## Which of the films with (001) faces has the wanted ionisation energy

Our search covers 10 films with (001) faces. The target is an ionisation energy of 2.067 eV with a tolerance of 0.200 eV. Each step is one calculation with PBEsol in VASP.

We start from values found in earlier calculations. The following table gives the band gap for each candidate.

```
candidate     crystal structure             film  band gap (eV)
BaSeS3(001)              P2_1/m           20.4 Å          0.921
K3SbS4(001)               I-43m            7.7 Å          2.257
Ge(001)                 diamond  9.9 Å, H-capped          1.050
LiGaO2(001)            P4_12_12            9.6 Å          2.657
Cs2O(001)                  Pnnm           10.5 Å          0.346
Hf3TiO8(001)               Immm           10.1 Å          1.520
KCl(001)              rock salt           15.6 Å          5.014
Ca3AsN(001)                Pnma           10.0 Å          0.462
AlN(001)              rock salt            6.1 Å          3.272
NaClO4(001)                Cmcm           10.7 Å          5.523
```

For films with (001) faces, earlier results suggest a pattern. Where the band gap is larger, the ionisation energy is mostly higher as well. We let this guide the search.

We start the search with NaClO4(001) and obtain 7.599 eV. The value is above the target. We therefore choose Cs2O(001), which has a smaller band gap of 0.346 eV, and obtain 1.668 eV. Following the straight line through the last two results leads to a band gap near 0.694 eV. The best match left is BaSeS3(001), at 0.921 eV. Its value is 4.937 eV. Drawing a straight line through the last two results, we expect the target near a band gap of 0.416 eV. The closest remaining candidate is Ca3AsN(001) at 0.462 eV, and it gives 2.054 eV. That value is near enough to the target, and we stop here with this crystal.